This section looks for the pressure at which the minimum direct gap of MgGeN2 (R3m) comes to 0.305 eV (to within 0.020 eV). The calculations use PBEsol in GPAW. Calculations can be run only at the following settings: 0, 5, 10 and 15 GPa.

We begin at 0 GPa, which gives 0.151 eV. With the first run already at an end of the range and its value too low, there was just one direction left to go. Moving that way to 5 GPa gave 0.310 eV. The value lies inside the tolerance, so the search finishes with two runs.